At what biaxial strain in the (100) plane does the minimum direct gap of SiGeN2O (P2_1) reach 3.96 eV, to within 0.01 eV? We answer this with revPBE+D3(BJ)-ATM calculations in the unnamed code. Calculations are available only at -0.75, 0, +0.75 and +1.5 %, so the answer has to be one of these settings.

A first calculation at +1.5 % yields 3.76 eV. +0.75 % comes next, because the first run sat at an extreme of the range and fell short. It gives 3.87 eV. Drawing a straight line through the last two results, we expect the target near +0.14 %. We therefore run at 0 %, the closest available setting, and obtain 3.96 eV. We have thus reached 3.96 eV within the tolerance, and the search finishes here.